Finding the right biaxial strain in the (0001) plane for a chosen volume per atom in RhRu9 (P-6m2)

The question here is which biaxial strain in the (0001) plane brings the volume per atom of RhRu9 (P-6m2) to 13.334 Å³, within 0.030 Å³. We answer it with PBEsol calculations in VASP 6.6.1. Only -3, -2, -1 and 0 % are available as settings for the runs.

The search opens at -1 %, with a result of 13.142 Å³.

Physics gives a clear hint here, since stretching a crystal usually gives it more volume. As the value so far is too low, the next step is 0 %, which yields 13.335 Å³.

This meets the target of 13.334 Å³ within the tolerance, so no further runs are needed. In all, the search took two runs.